To find out which pressure gives Bi2Sb2Se3S3 (R3m) a lattice parameter c of 53.74 Å, within 0.10 Å, we carry out a series of PBE+D3(BJ) calculations in VASP 6.6.1. Calculations are available only at the following settings: 0, 1, 2, 3 and 4 GPa.

A first calculation at 0 GPa yields 55.60 Å. With the result too high, we can rely on a simple physical fact: pressure usually shortens the lattice parameters. The setting that this suggests next is 2 GPa, and it gives 54.16 Å. A linear estimate from the last two points puts the target near 2.6 GPa, so we run at 3 GPa, the closest setting, and obtain 53.70 Å. This is close enough to 53.74 Å to end the search, which took three runs in total.